Locating the biaxial strain in the (001) plane at which In7As3P4 (Cm) reaches a target mean nearest-neighbour distance

Calculations with GFN1-xTB in tblite determine the biaxial strain in the (001) plane at which In7As3P4 (Cm) has a mean nearest-neighbour distance of 2.5778 Å, to within 0.0010 Å. The available settings are limited to -1.2, 0, +1.2 and +2.4 %.

First run, at 0 %: 2.5896 Å. The value is too high. Since stretching a crystal usually moves its atoms apart, the next setting is -1.2 %, which gives 2.5783 Å. This is within tolerance. The search ends.